**Adjusting biaxial strain in the (0001) plane to reach a target in-plane stress for Sb2Te3 (R-3m)**

r2SCAN+D3(BJ) calculations in VASP 6.6.1 are used to find the biaxial strain in the (0001) plane at which Sb2Te3 (R-3m) has an in-plane stress of -1.59 GPa, to within 0.20 GPa. Runs are limited to -2, -1, +1 and +2 %.

Initial setting +1 % gives 0.73 GPa.

The last result is too high, and more stretching needs more tensile stress. The next run therefore uses -1 % and gives -0.79 GPa.

A straight line through the last two runs reaches the target at about -2.1 %. Nearest available setting: -2 %, giving -1.63 GPa.

That lies close enough to the target of -1.59 GPa, and the search stops here after three runs.